### Selecting from crystals that contain aluminium by effective hole mass

We seek, among 9 crystals that contain aluminium, one with an effective hole mass of 0.26 mₑ (tolerance 0.06 mₑ). Candidates are calculated one by one with PBEsol in ABINIT 10.8.3. Before these calculations, the structures were relaxed with PBE. The candidates and their band gaps, as found in earlier calculations, are given in the table.

| candidate | structure | band gap (eV) |
|---|---|---|
| YAlO3 | P3m1 | 2.5 |
| ScAl2BiO6 | R3 | 2.7 |
| Al4C3 | R-3m | 1.2 |
| Al5As2P3 | R3m | 1.2 |
| Al2SbAs | R3m | 0.3 |
| Al3AsP2 | P3m1 | 1.3 |
| YAlN2 | R3m | 1.7 |
| AlGaInP3 | P3m1 | 0.9 |
| Al3AsP2 | Pmm2 | 1.2 |

Earlier results suggest that, for crystals that contain aluminium, a larger band gap usually comes with a larger effective hole mass, so we choose accordingly.

1. Starting with ScAl2BiO6, the calculated effective hole mass is 1.73 mₑ.
2. The value is too high. Moving to a smaller band gap, Al3AsP2 (P3m1) (1.3 eV) gives 0.30 mₑ.

This is the crystal we were looking for, so the search ends here.